Which of 11 films with (11-20) faces has a surface energy of 0.32 J/m², within 0.06 J/m²? The surface energy is calculated with LDA in the unnamed code, one candidate at a time.

The table lists the mean nearest-neighbour distance of each candidate from earlier calculations.

| candidate | crystal structure | film | mean nearest-neighbour distance (Å) |
|---|---|---|---|
| GaInSbAs(11-20) | R3m | 6.4 Å | 2.54 |
| Na2BrCl(11-20) | R-3m | 11.9 Å | 2.72 |
| Al4C3(11-20) | R-3m | 8.3 Å | 1.94 |
| Be2Cd2HgTe5(11-20) | R3m | 6.4 Å | 2.56 |
| Ga3AsP2(11-20) | P3m1 | 5.8 Å | 2.33 |
| Al2Ga2As3P(11-20) | R3m | 9.8 Å | 2.38 |
| NaYAsBr(11-20) | R3m | 8.2 Å | 2.75 |
| MgSiO3(11-20) | R-3 | 9.4 Å | 1.77 |
| MgSnTeS(11-20) | R3m | 10.1 Å | 2.59 |
| Zn2AsBr(11-20) | R3m | 10.1 Å | 2.37 |
| Si3GeSnC3(11-20) | P3m1 | 6.7 Å | 1.92 |

In earlier results for films with (11-20) faces, mean nearest-neighbour distance and surface energy mostly move in opposite directions, a larger mean nearest-neighbour distance coming with lower values of surface energy. The next candidate is chosen accordingly.

Calculated first, Si3GeSnC3(11-20) gives 1.15 J/m². The value is too high, so Zn2AsBr(11-20) is tried next for its larger mean nearest-neighbour distance of 2.37 Å. It gives 0.33 J/m². With 0.33 J/m², Zn2AsBr(11-20) meets the target of 0.32 J/m² after two runs.